We looked for the pressure that brings the volume per atom of Sm2TiAlO6 (P4/mmm) to 11.172 Å³, with a tolerance of 0.010 Å³, using PBE in VASP 6.6.1. Our choice was restricted to the settings we could actually run, which were 0, 1.5, 3 and 4.5 GPa.

The run at 0 GPa comes out at 11.437 Å³. So far the value is too high. We know that pressure lowers the volume per atom, so the next step was 1.5 GPa, which gave 11.344 Å³. Following a straight line through the two latest points, the target should be at roughly 4.3 GPa. At 4.5 GPa, the closest setting available, we get 11.168 Å³. That is within the tolerance, so the search stops here.